Below, 11 crystals that contain gallium are examined one at a time until one has a band gap within 0.10 eV of 0.82 eV. Each band gap is calculated with HSE06@PBE in GPAW 26.7.0. Before these calculations, all structures had been relaxed with r2SCAN.

Before the search, we already know the mean atomic mass of each candidate, as listed below.

<table>
<tr><th>candidate</th><th>structure</th><th>mean atomic mass (u)</th></tr>
<tr><td>AlGaSbAs</td><td>P3m1</td><td>73</td></tr>
<tr><td>Al2Ga4As3P3</td><td>P3m1</td><td>54</td></tr>
<tr><td>Ga2InSb2P</td><td>Imm2</td><td>88</td></tr>
<tr><td>ZnGa2Se4</td><td>I-4</td><td>74</td></tr>
<tr><td>Al4Ga2AsP5</td><td>Cm</td><td>40</td></tr>
<tr><td>Ga3AlN4</td><td>P3m1</td><td>37</td></tr>
<tr><td>Al3Ga3SbAs3P2</td><td>Cm</td><td>58</td></tr>
<tr><td>GaAlN2</td><td>P-4m2</td><td>31</td></tr>
<tr><td>GaBP2</td><td>R3m</td><td>36</td></tr>
<tr><td>AlGaInP3</td><td>P3m1</td><td>51</td></tr>
<tr><td>GaIn3P4</td><td>P3m1</td><td>67</td></tr>
</table>

We rely on a trend seen in earlier results for crystals that contain gallium. Those with a higher mean atomic mass mostly have a smaller band gap.

The search begins with AlGaInP3, and the result is 1.92 eV.

The value is too high, which points to a higher mean atomic mass. The next choice, GaIn3P4 at 67 u, yields 1.13 eV.

The last two results, joined by a straight line, suggest a mean atomic mass of about 73 u. Among those left, AlGaSbAs (73 u) is closest. The result is 0.87 eV.

This crystal meets the target of 0.82 eV, and the search stops after three runs.